We determine the thickness of a film with (10-10) faces at which the electron affinity of AlN (wurtzite) reaches 2.71 eV within 0.01 eV, using SCAN calculations in VASP. Prior to these calculations, the geometries were relaxed using PBEsol. We considered exclusively the values 8.1, 10.8, 13.5 and 16.2 Å.

A first calculation at 10.8 Å returns 2.80 eV. The value exceeds the target. Since a single run gives no direction, we try 16.2 Å next, obtaining 2.71 eV. The result agrees with the target of 2.71 eV within the tolerance, and the search is complete.